For TaSbO5 (I4mm), find the pressure at which the volume per atom comes to 15.962 Å³ within 0.200 Å³. Each run is a calculation with PBE in CP2K 2026.2. Runs can be done only at 0, 5, 10 and 20 GPa.

Run one is made at 0 GPa and gives 19.087 Å³. So far the result is too high, and pressure lowers the volume per atom. This points to 5 GPa as the next setting. It gives 18.247 Å³. Next comes 20 GPa, the available setting nearest to 18.6 GPa, where a straight line through the last two runs reaches the target. It gives 15.914 Å³. That result is close enough to the target of 15.962 Å³, and the search stops after three runs.